### Search among crystals of space group P6_3/mmc for a given formation energy

The question is which of 12 crystals of space group P6_3/mmc has a formation energy of −2.47 eV/atom, within 0.08 eV/atom. I calculate the formation energy with r2SCAN+D3(BJ)-ATM in the unnamed code, one candidate at a time. For each candidate, the mean nearest-neighbour distance is known from earlier calculations:

```json
[
  {"candidate": "InSe", "mean nearest-neighbour distance (Å)": 2.64},
  {"candidate": "LiScO2", "mean nearest-neighbour distance (Å)": 1.85},
  {"candidate": "WSe2", "mean nearest-neighbour distance (Å)": 2.53},
  {"candidate": "RbScO2", "mean nearest-neighbour distance (Å)": 2.24},
  {"candidate": "GaCuO2", "mean nearest-neighbour distance (Å)": 1.88},
  {"candidate": "LaGaAu", "mean nearest-neighbour distance (Å)": 2.86},
  {"candidate": "ScAuO2", "mean nearest-neighbour distance (Å)": 2.06},
  {"candidate": "LaCuO2", "mean nearest-neighbour distance (Å)": 1.95},
  {"candidate": "GaTe", "mean nearest-neighbour distance (Å)": 2.55},
  {"candidate": "TaC", "mean nearest-neighbour distance (Å)": 2.13},
  {"candidate": "TaS2", "mean nearest-neighbour distance (Å)": 2.47},
  {"candidate": "CuScO2", "mean nearest-neighbour distance (Å)": 1.89}
]
```

I picked the candidate using earlier results for crystals of space group P6_3/mmc, where the formation energy is mostly higher when the mean nearest-neighbour distance is larger. The first candidate is InSe, with a formation energy of −0.67 eV/atom. Above the target, so next comes ScAuO2, whose mean nearest-neighbour distance is smaller at 2.06 Å. It gives −2.45 eV/atom. That matches the target of −2.47 eV/atom, and the search ends after two runs.